## How to set the shear strain between [100] and [001] so that MgZn2Te3 (P-4m2) reaches a chosen band gap

At what shear strain between [100] and [001] does MgZn2Te3 (P-4m2) reach a band gap of 1.27 eV, to within 0.01 eV? Calculations with PBEsol in GPAW can settle this. You can't pick an arbitrary value here. Runs are possible only at 0, +2.25, +4.5 and +6.75 %.

At 0 % the result is 1.47 eV. Too high on the first try, and that try was already at one end of the range. So the remaining candidates all lie on one side, and the next run uses +2.25 %, giving 1.43 eV. The last step helped but fell short, so the next run goes further, to +6.75 %. The result is 1.27 eV. That meets the target within the tolerance, and the search ends here.

Below is a summary of every calculation mentioned above, listed in the order it was done.

```
strain (%)	band gap (eV)
0	1.47
2.25	1.43
6.75	1.27
```